For InSbS4 (Cmmm), we seek the pressure giving a mean nearest-neighbour distance of 2.5093 Å, with a tolerance of 0.0030 Å, from PET-OMAD-S calculations carried out in UPET. Calculations are available only at 0, 2, 4, 6 and 8 GPa.

Starting at 8 GPa, we obtain 2.4578 Å. It is known that pressure usually brings the atoms closer together. As the result was too low, the search moved to 6 GPa and obtained 2.4729 Å. A straight line through the last two runs reaches the target at about 1.2 GPa. The nearest available setting, 2 GPa, gives 2.5088 Å. This value falls within the tolerance, and no further runs are needed.